**Finding a crystal with a chosen electron affinity among films that contain antimony**

We search 12 films that contain antimony for an electron affinity of 3.775 eV, allowing 0.040 eV either way. One candidate at a time, the electron affinity is calculated with PBEsol in GPAW 26.7.0.

From earlier calculations, we already know the mean nearest-neighbour distance of each candidate. The table below lists these values.

| candidate | crystal structure | film | mean nearest-neighbour distance (Å) |
|---|---|---|---|
| In4SbPN2(100) | – | 8 Å, Sb at the surface | 2.24 |
| GaSb(11-20) | wurtzite | 12.9 Å | 2.63 |
| AlGa3SbAs3(010) | Cm | 6.1 Å | 2.48 |
| CaCd2Sb2(10-11) | P-3m1 | 7.1 Å | 2.84 |
| Ga2BiSb(110) | – | 9 Å, Sb at the surface | 2.68 |
| Ga5Sb3As2(11-20) | R3m | 8.4 Å | 2.54 |
| CaZn2Sb2(11-20) | P-3m1 | 6.6 Å | 2.73 |
| Ga2SbAs(11-20) | R3m | 8.3 Å | 2.50 |
| AlInSbP(11-20) | R3m | 6.4 Å | 2.47 |
| ScPdSb(110) | half-Heusler | 8.9 Å | 2.65 |
| AlInSbAs(11-20) | P3m1 | 4.3 Å | 2.51 |
| Ga2In2SbAs3(010) | Cm | 8.5 Å | 2.53 |

Among films that contain antimony, a larger mean nearest-neighbour distance usually goes with a smaller electron affinity, according to earlier results. This helps us decide which candidate to try next. First up is Ga2BiSb(110). Its electron affinity is 4.155 eV. Too high. The next candidate should have a larger mean nearest-neighbour distance, so we pick CaCd2Sb2(10-11), with 2.84 Å, and get 3.761 eV. With that, this crystal meets the target of 3.775 eV, and no further candidates need checking.